Searching crystals of space group Fmmm for a wanted mean nearest-neighbour distance

Which of 10 crystals of space group Fmmm has a mean nearest-neighbour distance of 2.6306 Å, within 0.0400 Å? The mean nearest-neighbour distance was calculated with SevenNet-0 in SevenNet 0.13.0, one candidate at a time.

The candidates are listed below together with their mean atomic mass, which was already available.

<table>
<tr><th>candidate</th><th>mean atomic mass (u)</th></tr>
<tr><td>Rb2Cu3S4</td><td>54</td></tr>
<tr><td>Rb2Ni3S4</td><td>53</td></tr>
<tr><td>Zr2Mo</td><td>93</td></tr>
<tr><td>TaW2Si6</td><td>80</td></tr>
<tr><td>SiGeO4</td><td>27</td></tr>
<tr><td>Ta2Mo</td><td>153</td></tr>
<tr><td>NbW2Si6</td><td>70</td></tr>
<tr><td>SnSiO4</td><td>35</td></tr>
<tr><td>Rb2Co3S4</td><td>53</td></tr>
<tr><td>Fe2Ru</td><td>71</td></tr>
</table>

Earlier results for crystals of space group Fmmm show that those with a higher mean atomic mass mostly have a larger mean nearest-neighbour distance. This guides the choice of the next candidate.

1. The search begins with Rb2Cu3S4, which gives 2.5624 Å.
2. Too low, so we looked for a higher mean atomic mass. The choice is Fe2Ru, whose mean atomic mass is 71 u, and the result is 2.3947 Å.
3. Here Fe2Ru moved the result away from the target, against expectation from the rule of thumb. The mean atomic mass alone does not settle it, and we go on. Since the value is too low, the next candidate should have a higher mean atomic mass. That is Zr2Mo, at 93 u, and it yields 2.7854 Å.
4. A straight-line estimate through the last two results lands at a mean atomic mass of about 84 u. Since TaW2Si6, at 80 u, is closest among the rest, it was run next and gave 2.6148 Å.

This crystal is the one we were looking for, so the search stops here.